Tuning the lattice parameter c of Si3Sn4C9 (P3m1) by varying the pressure

A value of the pressure is looked for at which the lattice parameter c of Si3Sn4C9 (P3m1) lies within 0.060 Å of 26.608 Å. The calculations are done in the unnamed plane-wave code with rVV10. Calculations can be run only at the following settings: 0, 2, 4, 6 and 8 GPa.

At 0 GPa, the first run gives 27.550 Å.

The result obtained so far is too high. This can be corrected by using the fact that pressure usually shortens the lattice parameters. On that basis 2 GPa is chosen, giving 27.109 Å.

If a straight line is drawn through the last two results, the target is reached at about 4.3 GPa. The run is made at the nearest available setting, 4 GPa, and gives 26.798 Å.

From the last two runs, a straight line gives about 5.2 GPa for the target. The closest available setting, 6 GPa, is chosen, and 26.587 Å is found.

The result is close enough to the target, 26.608 Å, and no further runs are needed. In total, four runs were made.

For reference, every run made so far is given below, in order.

| pressure (GPa) | c (Å) |
|---|---|
| 0 | 27.550 |
| 2 | 27.109 |
| 4 | 26.798 |
| 6 | 26.587 |